Among 10 crystals of three elements, a crystal with a formation energy of -0.88 eV/atom is sought, within a tolerance of 0.10 eV/atom. Each candidate is calculated in turn, with r2SCAN in the unnamed code. As a guide, the mean atomic mass of each candidate is tabulated below.

| candidate | mean atomic mass (u) |
|---|---|
| In2CdAg5 (I4/mmm) | 110 |
| TiC3O8 (C2) | 18 |
| La2NiS4 (I4/mmm) | 66 |
| TiSiO4 (P2) | 23 |
| InNiCu2 (F-43m) | 75 |
| SnPb3S4 (C2/m) | 109 |
| Mg4ClF7 (Pm) | 22 |
| YAuO2 (R-3m) | 79 |
| LaAl3Pd2 (P6/mmm) | 72 |
| Ni2AsBr (P-4m2) | 68 |

Previous results for crystals of three elements point to a common tendency, namely that a higher mean atomic mass mostly accompanies a higher formation energy. This informs the choice. Starting with InNiCu2, the result was -0.01 eV/atom. Too high. Following the rule of thumb, La2NiS4 was chosen next for its lower mean atomic mass of 66 u, and it gave -1.91 eV/atom. A linear estimate from the last two results placed the target at a mean atomic mass of about 71 u. The nearest candidate left was LaAl3Pd2 (72 u), which gave -0.88 eV/atom. This identifies the crystal in question, and no further candidates were examined.